Question: which of the 12 crystals with the zinc-blende structure has a density of 5.768 g/cm³, within 0.200 g/cm³? The density is calculated with revPBE+D4 in the unnamed code, one candidate at a time.

The table gives the known mean atomic mass of each candidate.

| candidate | mean atomic mass (u) |
|---|---|
| HgSe | 139.78 |
| HgTe | 164.09 |
| CdTe | 120.00 |
| BN | 12.41 |
| CdSe | 95.69 |
| GaP | 50.35 |
| SiC | 20.05 |
| GaN | 41.87 |
| InP | 72.90 |
| BP | 20.89 |
| BAs | 42.87 |
| ZnSe | 72.18 |

The choice is guided by earlier results for crystals with the zinc-blende structure, in which those with a higher mean atomic mass mostly also have a higher density. Run 1, GaP: 4.237 g/cm³. Below the target, so the choice moves to a higher mean atomic mass. CdTe (120.00 u) gives 5.769 g/cm³. The result matches the target 5.768 g/cm³, so this is the crystal looked for. The search stops after two runs.